Question: which of these 9 crystals of space group C2/m reaches a mean nearest-neighbour distance of 2.7148 Å, within 0.0300 Å? I answer it by calculating candidates one by one with PBE in SIESTA.

Known in advance is the mean atomic mass of each candidate, as follows.

```
candidate	mean atomic mass (u)
CoPd2Rh	94
Ni5S8	42
Se	79
TaNbW2	160
Ni2Cu3	62
Cu7AgO4	51
Nb2W5	158
Sc3In2N5	43
Sr2TaAlO6	48
```

Earlier results for crystals of space group C2/m show that those with a higher mean atomic mass mostly have a larger mean nearest-neighbour distance. I use this to choose the next candidate.

I start with Sc3In2N5, whose mean nearest-neighbour distance comes out as 2.2579 Å. The result is below the target. Next I try CoPd2Rh, whose mean atomic mass is higher (94 u), and obtain 2.6877 Å. This crystal is the answer, and I need no further candidates.